Consider TiAl4Mo (Amm2). Calculations with PBEsol in GPAW 26.7.0 are used to find the biaxial strain in the (010) plane at which its volume per atom equals 15.49 Å³, to within 0.03 Å³. We are restricted to the settings -2, -1, 0, +1 and +2 %, and no other runs can be performed.

At 0 %, the starting point, the result is 15.20 Å³.

At this stage the value is too low. It is known that stretching a crystal usually gives it more volume, and so the setting +1 % should bring the value closer to the target. The run gives 15.35 Å³.

A straight line through the last two runs reaches the target at about +1.9 %. The nearest available setting is +2 %, and it gives 15.48 Å³.

The result lies within the tolerance, and the search for 15.49 Å³ is complete after three runs.